A hunt through crystals of three elements for a given elastic constant C44

This search runs through 12 crystals of three elements, one PET-MAD-S 1.6 calculation in UPET at a time, until an elastic constant C44 of 90.5 GPa, within 5.0 GPa, turns up.

From earlier calculations, the volume per atom of each candidate is known. The values are as follows.

```
candidate          volume per atom (Å³)
MoTe2O9 (P4/mmm)                 13.623
La3AlC (Pm-3m)                   27.727
AlInAs2 (P3m1)                   25.586
GaIn2N3 (I-4m2)                  14.079
K2Na3F5 (I4/mmm)                 15.227
NbV3Rh12 (Im-3m)                 13.690
Al2NiRu (Heusler)                12.465
Mg5Te3Se2 (R-3m)                 23.905
GaAg2Sn (P-6m2)                  19.662
Mg4SnN4 (P-43m)                  12.995
Cu2AgPt (I4/mmm)                 13.904
MgSn2P2 (R-3m)                   22.558
```

The search draws on a trend in earlier results for crystals of three elements. Those with a larger volume per atom mostly show a lower elastic constant C44.

The first candidate is GaAg2Sn, and its elastic constant C44 comes out at 3.4 GPa. Since the value lies below the target, we choose Al2NiRu for its smaller volume per atom, 12.465 Å³. Its result is 132.9 GPa. A linear estimate places the target at a volume per atom of about 14.821 Å³. The candidate nearest to that is K2Na3F5, at 15.227 Å³, and it gives 17.4 GPa. The last two results, joined by a straight line, suggest a volume per atom of about 13.479 Å³. Among those left, MoTe2O9 (13.623 Å³) fits best. Its result is 74.2 GPa. A straight line through the last two results puts the target at a volume per atom of about 13.163 Å³. Of the remaining candidates, Mg4SnN4 comes nearest with 12.995 Å³, and it gives 90.1 GPa. That matches the target of 90.5 GPa, and the search ends after five runs.